Locating a target band gap for SnO2 (rutile) by scanning the strain along [110] under uniaxial stress

This work finds, by HSE06 calculations with VASP, the strain along [110] under uniaxial stress for which the band gap of SnO2 (rutile) equals 2.900 eV to within 0.007 eV. We considered exclusively the values -0.8, 0, +0.8 and +1.6 %.

At 0 %, the initial calculation yields 2.945 eV. This is too high, and one run does not indicate the direction, so a second run at +1.6 % follows. It gives 2.850 eV. Next comes +0.8 %, the setting closest to the linear estimate of about +0.76 %. It gives 2.897 eV. Agreement with the target of 2.900 eV is within the tolerance, which concludes the search after three runs.